At which biaxial strain in the (100) plane does the extinction coefficient at 193 nm of Ge (P4_32_12) come to 2.553, within 0.008? This is determined with LDA in VASP. Computations were restricted to -1.5, 0, +1.5 and +3 %.

The first run, at 0 %, gives 2.531. The result is below the target. To find the direction, a second run is made at +3 %, which gives 2.447. The result moved away from the target, so the next run is at -1.5 % in the opposite direction. It gives 2.570. Neither -1.5 % nor 0 %, which are neighbours among the available settings, gives a result within tolerance, although the target 2.553 lies between their results. Of the two, -1.5 % is closer, with 2.570. A linear estimate places the target at about -0.8 %.